Adjusting the biaxial strain in the (0001) plane until BiTe (P-3m1) has the required density

I looked for the biaxial strain in the (0001) plane at which the density of BiTe (P-3m1) hits 8.032 g/cm³ (tolerance 0.008 g/cm³), using PBE+D3(BJ) in CP2K. Runs are only available at 0, +0.8, +1.6 and +2.4 %.

The first run, at 0 %, gives 8.202 g/cm³.

Since stretching a crystal usually lowers its density and the value so far is too high, +0.8 % is the next setting to try. It gives 8.145 g/cm³.

The last two runs, joined by a straight line, put the target near +2.39 %. The closest available, +2.4 %, gives 8.034 g/cm³.

That is within the tolerance, so the search stops here.